Which of 11 crystals of space group P-3m1 has an effective hole mass of 0.549 mₑ, to within 0.050 mₑ? Each candidate is calculated in turn with r2SCAN in GPAW 26.7.0. Each candidate's band gap is already known from earlier work and is given in the table below.

| candidate | band gap (eV) |
|---|---|
| Nb2Pb4O9 | 2.676 |
| CsAu3Te2 | 2.358 |
| RbAgCl2 | 3.087 |
| Ca3SeO2 | 1.752 |
| TiSiO4 | 3.756 |
| Ba3HfTi2O9 | 2.562 |
| CsCu3S2 | 1.791 |
| MgPb2Se3 | 0.693 |
| Si5Ge | 0.566 |
| CaMg2Bi2 | 1.120 |
| HfSiO4 | 4.384 |

The choice is guided by earlier results for crystals of space group P-3m1: in these, the effective hole mass is mostly larger where the band gap is larger.

The first calculation, for CsCu3S2, gives an effective hole mass of 0.693 mₑ. The result exceeds the target, so a crystal with a smaller band gap is needed. Ca3SeO2, with 1.752 eV, gives 0.568 mₑ. This is the crystal that matches 0.549 mₑ, so the search finishes here.